The aim is to find, among 10 crystals of space group Pm, a crystal whose mean nearest-neighbour distance equals 2.4509 Å to within 0.0100 Å. Candidates are evaluated successively by PBEsol calculations with the unnamed plane-wave code. The following table gives the known mean atomic mass for all candidates.

```
candidate     mean atomic mass (u)
Ni6Ru2Si3Ge                     59
Ti5Ni4Pt4Ge3                    92
V3Mn3Sn2                        69
Co3PdSi3Ge                      55
ZrHfW2Si4                       94
Co4Ni4Si5Ge3                    52
HfSi4PbN8                       44
Si3Ge3Sn2                       67
Si3Ge                           39
Cu3Ag3Sn2                       94
```

Within crystals of space group Pm, a higher mean atomic mass has mostly been found together with a larger mean nearest-neighbour distance in previous results, and this observation informs which candidate is examined next.

The first candidate is Si3Ge, with a calculated mean nearest-neighbour distance of 2.3583 Å. The value lies below the target. The next candidate, Co4Ni4Si5Ge3, has a higher mean atomic mass of 52 u and gives 2.2776 Å. Contrary to the rule of thumb, Co4Ni4Si5Ge3 moved the result away from the target. Evidently the mean atomic mass does not account for everything, and the search goes on. With the result too low, Si3Ge3Sn2 is selected for its higher mean atomic mass (67 u). Its calculated value is 2.4490 Å. This crystal is therefore the one sought, and the search ends after three runs.